The share of O replaced by S at which NaTaO3 (cubic perovskite) has a mean nearest-neighbour distance of 2.162 Å (tolerance 0.020 Å) is determined from a series of SevenNet-l3i5 calculations with SevenNet 0.13.0. Calculations are available only at 0, 66.7, 83.3 and 100 %.

An initial calculation at 66.7 % gives 2.386 Å.

Too high, and with a single point the direction is undetermined. A second run at 0 % yields 2.157 Å.

This satisfies the tolerance for the target value 2.162 Å, and the search ends after two runs.

An interpolated estimate of the setting for exactly 2.162 Å is 1.5 %.